Calculations with LAK in VASP 6.6.1 are used to find which of 8 crystals of space group P-6m2 that contain carbon has a lattice parameter a of 3.09 Å, within 0.01 Å. They are made for one candidate at a time.

The table below gives the mean atomic mass of each candidate, which is known beforehand.

| candidate | mean atomic mass (u) |
|---|---|
| Ti4AlSnC2 | 45.1 |
| Ti4AlSiC2 | 33.8 |
| Ti4AlPbC2 | 56.2 |
| HfTaC2 | 95.9 |
| Ti5C2N3 | 30.5 |
| Ti4AlGeC2 | 39.4 |
| Ti4AlGaC2 | 39.0 |
| Zr5C2N3 | 52.2 |

Earlier results for crystals of space group P-6m2 that contain carbon show that those with a higher mean atomic mass mostly have a larger lattice parameter a. This guides the choice of the next candidate. We begin with Ti5C2N3 and obtain 2.98 Å. Too low. Following the rule of thumb, we choose Ti4AlPbC2, whose mean atomic mass of 56.2 u is higher, and find 3.17 Å. A straight line through the last two results puts the target at a mean atomic mass of about 45.4 u. Of the remaining candidates, Ti4AlSnC2 comes nearest, at 45.1 u, and it gives 3.14 Å. To bring the value down, we move to a lower mean atomic mass and take Ti4AlGaC2, at 39.0 u. The calculation gives 3.09 Å. Since the result is within the tolerance, the search has found its crystal.